**Adjusting the biaxial strain in the (001) plane to reach a target mean nearest-neighbour distance in Mg3ZnO4 (P4/mmm)**

For Mg3ZnO4 (P4/mmm), we want to find the biaxial strain in the (001) plane at which the mean nearest-neighbour distance comes to 2.077 Å, within 0.002 Å. We answer this with calculations using r2SCAN in VASP 6.6.1. Before we look for an answer, keep in mind that calculations can only be run at a fixed set of settings, namely -2.4, -1.6, -0.8 and 0 %.

The first run, at 0 %, gives 2.098 Å.
The value so far is too high. We know that stretching a crystal usually moves its atoms apart, so the next setting should lie on the side this points to. We try -1.6 %, which gives 2.076 Å.
This is close enough to the target of 2.077 Å, so the search ends after two runs.
Interpolation between the calculated points puts the exact value of 2.077 Å at about -1.527 %.